The biaxial strain in the (001) plane is varied until the strain normal to the plane of ZnPt (P4/mmm) equals 2.3 % to within 0.3 %. Each run is a calculation with PET-OMat-S in UPET. The set of admissible settings is restricted to -2, -1, +1 and +2 %.

The first run, at −2 %, gives 2.8 %.

With the value too high, the relation that a crystal that is stretched in a plane usually gets thinner across it determines the side on which to continue. The run at −1 % returns 1.4 %. No available setting reproduces 2.3 % within the tolerance. The neighbouring settings −2 % and −1 % bracket the target, and the better of them, −2 %, gives 2.8 %. A straight line through both results reaches the target at approximately −1.6 %.